## Searching among crystals that contain germanium for a given Debye temperature

Which of 14 crystals that contain germanium reaches a Debye temperature of 213.1 K, within 20.0 K, is settled by calculation. With PET-OMAD-S in UPET, the candidates are treated one at a time.

The table below gives the mean atomic mass of each candidate, which is known beforehand.

```json
[
  {"candidate": "GeSn3Pb3 (Cm)", "mean atomic mass (u)": 150.05},
  {"candidate": "Si10GeC (Cm)", "mean atomic mass (u)": 30.46},
  {"candidate": "Ti2WSi2Ge4 (C2)", "mean atomic mass (u)": 69.58},
  {"candidate": "Si2Ge3Sn (Imm2)", "mean atomic mass (u)": 65.46},
  {"candidate": "Ge5C (I-4m2)", "mean atomic mass (u)": 62.53},
  {"candidate": "Ge2SnPbBi4Te10 (P1)", "mean atomic mass (u)": 143.50},
  {"candidate": "TaGeSnC (P3m1)", "mean atomic mass (u)": 96.08},
  {"candidate": "Mg8Ge3Pb (Pm-3m)", "mean atomic mass (u)": 51.63},
  {"candidate": "Ba3Al3Si2GeH3 (R3)", "mean atomic mass (u)": 52.06},
  {"candidate": "Ge3Sn2Te2Se3 (R3m)", "mean atomic mass (u)": 94.74},
  {"candidate": "Sr3Ga3Si2GeH3 (R3)", "mean atomic mass (u)": 50.32},
  {"candidate": "Ti3VSi2Ge2 (Pmmm)", "mean atomic mass (u)": 49.50},
  {"candidate": "Si4GePbN8 (R3m)", "mean atomic mass (u)": 36.02},
  {"candidate": "MgGeN2 (P3m1)", "mean atomic mass (u)": 31.24}
]
```

For crystals that contain germanium, previous results indicate that the mean atomic mass and the Debye temperature tend to move in opposite directions, those with a higher mean atomic mass mostly having a lower Debye temperature. We use this to pick candidates.

1. We begin with Ba3Al3Si2GeH3 and obtain 353.3 K.
2. Too high. Following the rule of thumb, we choose Ge3Sn2Te2Se3, whose mean atomic mass of 94.74 u is higher, and find 201.8 K.

This crystal satisfies the search, which ends here after two runs.